### Matching a wanted band gap in HfSnS4 (P-3m1) by changing the pressure

You want to know what pressure brings the band gap of HfSnS4 (P-3m1) to 1.57 eV, give or take 0.01 eV. I find out with G0W0@LDA in ABINIT. I relaxed the crystal structures beforehand with PBE+D3(BJ), a different method from the one behind these values. I can run the calculations at 0, 0.5, 1 and 2 GPa and at no other settings.

My first run is at 0 GPa. It gives 1.85 eV. The first run was made at an extreme of the available settings, and the value obtained was too high. Only the settings on one side therefore remain, and 0.5 GPa is taken next. It gives 1.77 eV. From the last two runs, a linear estimate gives about 1.75 GPa. The nearest available setting is 2 GPa, and there I get 1.57 eV. That result is close enough to 1.57 eV, and the search ends after three runs.

You can find every run from above in this table, kept in the order in which I made them.

| pressure (GPa) | band gap (eV) |
|---|---|
| 0 | 1.85 |
| 0.5 | 1.77 |
| 2 | 1.57 |